The band gap across crystals of space group R-3c: locating a target value

We search 12 crystals of space group R-3c for one with a band gap of 9.508 eV within 0.300 eV, calculating band gap with PBE0 in VASP 6.6.1 for one candidate at a time. The calculations used structures relaxed at the PBE level. The mean atomic mass of each candidate is known beforehand and listed below.

| candidate | mean atomic mass (u) |
|---|---|
| AgSbO3 | 55.53 |
| AlF3 | 20.99 |
| In2S3 | 65.16 |
| GaF3 | 31.68 |
| LaAlO3 | 42.78 |
| YAlO3 | 32.78 |
| Na3CuO2 | 27.42 |
| TaAgO3 | 67.36 |
| InF3 | 42.95 |
| LaGaO3 | 51.33 |
| ScBO3 | 20.75 |
| ScF3 | 25.49 |

Candidates are ordered using a trend found earlier for crystals of space group R-3c, in which a higher mean atomic mass mostly goes with a smaller band gap. For LaAlO3, the first candidate, the calculated band gap is 6.291 eV. The result is too low. Next is a crystal with a lower mean atomic mass: ScF3, with 25.49 u. It gives 9.431 eV. This is the crystal that was sought, and the search ends.